Locating a prescribed shear modulus among crystals that contain scandium

Which of 11 crystals that contain scandium has a shear modulus of 152 GPa, to within 4 GPa? To answer this, candidates are calculated one after another with PET-OMAD-S, using UPET. The table below records the formation energy of the candidates, taken from earlier calculations.

```
candidate	formation energy (eV/atom)
Sc5Ga2N7 (C2/m)	-1.520
Sc6AlN7 (R-3m)	-1.970
Sc2GeS4 (I-4m2)	-1.420
Sc4As3P (Pm-3m)	-1.445
YSc4AlN6 (C2)	-1.830
Y3Sc2GaN6 (P3m1)	-1.599
Sc5InN6 (P2/m)	-1.704
YScN2 (Pmmn)	-1.938
YSc4N5 (Immm)	-2.017
Sc4AgRh3 (Im-3m)	-0.798
Y3Sc2Al3N8 (Cm)	-1.552
```

For crystals that contain scandium, a higher formation energy has mostly been accompanied by a lower shear modulus in earlier results. This relation is used to direct the search.

1. The first candidate is YScN2, whose shear modulus comes out as 135 GPa.
2. Because the result is too low, a candidate with a lower formation energy followed, namely YSc4N5 with -2.017 eV/atom. The calculated value is 151 GPa.

This identifies the crystal sought, and no further candidates need to be examined.